# Finding the share of Si replaced by Ge that gives CuPdSi4 (R-3m) a chosen volume per atom

We want the share of Si replaced by Ge that brings the volume per atom of CuPdSi4 (R-3m) to 17.37 Å³, to within 0.10 Å³. Calculations with PET-OMat-S in UPET are used to find it. Calculations are available only at the following settings: 0, 25, 50, 75 and 100 %.

The search begins with a run at 50 %, which gives 16.78 Å³. The value is too low. With only one run we cannot tell the direction, so we try 0 % next and get 15.64 Å³. From a straight line through the last two points, the target should lie near 76 %. The nearest setting we can use is 75 %, and it gives 17.40 Å³. This meets the target within the tolerance, and the search is complete after three runs.

Here is the full list of runs, kept in the same order as they were made.

```
share replaced (%)	volume per atom (Å³)
50	16.78
0	15.64
75	17.40
```